The aim is to find the biaxial strain in the (0001) plane at which Ru4SiGe3 (R3) has a volume per atom of 13.54 Å³ to within 0.02 Å³. Each run is a PBEsol calculation in GPAW. No settings other than -2.25, -1.5, -0.75 and 0 % can be run.

The first run, at −2.25 %, gives 13.39 Å³. Because stretching a crystal usually gives it more volume, a value that is too low points to −1.5 % as the next setting. That run gives 13.53 Å³. This is within the tolerance, so the search ends after two runs.